Finding the share of W replaced by Al at which WMo (P2/m) reaches a target lattice parameter c

I looked for the share of W replaced by Al that brings the lattice parameter c of WMo (P2/m) to 7.7622 Å, within 0.0400 Å, using SevenNet-0 in SevenNet 0.13.0 and trying one setting after another. Runs are possible only at 0, 33.3, 66.7 and 100 %, so that is the set of settings to choose from.

At 0 %, the first calculation came out at 7.8598 Å. With the first run at the very end of the range and its value too high, there was just one direction left to go. 33.3 % came next and gave 7.8480 Å. Since the last step helped but did not go far enough, I pushed on to 66.7 %, where the result was 7.6329 Å. No setting reached the target in the end. 33.3 % and 66.7 % are neighbours among the available settings, and 7.7622 Å lies between their results, yet neither result falls within the tolerance. The closer of the two is 33.3 %, with 7.8480 Å, and a straight line between them reaches the target at about 47 %.